Which of 10 crystals of two elements has a Fermi velocity of 5.327 ×10⁵ m/s, within 0.200 ×10⁵ m/s? We answer this by calculating the Fermi velocity of one candidate after another with rVV10 in VASP. The geometries entering these calculations had been relaxed with r2SCAN. The mean atomic mass, known beforehand for all candidates, is given in the table below.

| candidate | structure | mean atomic mass (u) |
|---|---|---|
| WGe2 | I4/mmm | 110 |
| NbW | Cmme | 138 |
| Cr2Al | I4/mmm | 44 |
| TiMo3 | R-3m | 84 |
| TiSi | Cmmm | 38 |
| AlMo2 | I4/mmm | 73 |
| AlAu2 | I4/mmm | 140 |
| TlBi | zinc blende | 207 |
| AlP | NiAs type | 29 |
| NbN | NiAs type | 53 |

For crystals of two elements, earlier results indicate that the Fermi velocity is mostly higher where the mean atomic mass is higher. This trend guides the search.

We start with Cr2Al, which gives 2.760 ×10⁵ m/s.

The value is too low. We therefore turn to TiMo3, whose mean atomic mass is higher at 84 u, and obtain 5.199 ×10⁵ m/s.

This crystal meets the target, and no further candidates are examined.